Which thickness of a film with (001) faces gives LiAlO2 (P4_12_12) the right electron affinity

So, for LiAlO2 (P4_12_12): which thickness of a film with (001) faces brings its electron affinity to 2.51 eV, to within 0.01 eV? We'll work it out with PBEsol+D3, using SIESTA 5.4.2. The atomic positions and cells were relaxed with PBEsol first. The runs are limited to 4.7, 7.8, 11 and 14.1 Å, with nothing in between.

First try: 11 Å, which gives 2.53 eV.

That's too high, and from one run we can't tell which way to go, so we try 4.7 Å. It gives 2.62 eV.

That step took us further off, so we switch sides and try 14.1 Å. It gives 2.51 eV.

That's within the tolerance of the target, so we can stop here.